## Searching crystals of space group I-4 that contain phosphorus for a given formation energy

The aim is to find, among 11 crystals of space group I-4 that contain phosphorus, a crystal whose formation energy is −0.59 eV/atom to within 0.03 eV/atom. Candidates were calculated one after another using PBEsol in SIESTA.

Values of the volume per atom from earlier calculations are available for all candidates and are shown in the table.

| candidate | volume per atom (Å³) |
|---|---|
| YPS4 | 21.937 |
| NbPS4 | 24.476 |
| AlPS4 | 21.824 |
| AlPSe4 | 25.661 |
| BiPS4 | 23.108 |
| SiSnPb2P4 | 24.086 |
| Mg2SiGeP4 | 21.714 |
| ScPS4 | 21.096 |
| Ca2SiSnP4 | 23.328 |
| Cd2SiSnP4 | 22.969 |
| LaPS4 | 20.757 |

The selection is guided by earlier results for crystals of space group I-4 that contain phosphorus: in these, a larger volume per atom mostly goes with a higher formation energy.

A first calculation on YPS4 yields −0.99 eV/atom. As the result falls short of the target, the search moves to a larger volume per atom. The next candidate, Ca2SiSnP4 (23.328 Å³), yields −0.58 eV/atom. Since the value is within the tolerance, this crystal is identified as the one sought, and no further candidates need to be examined.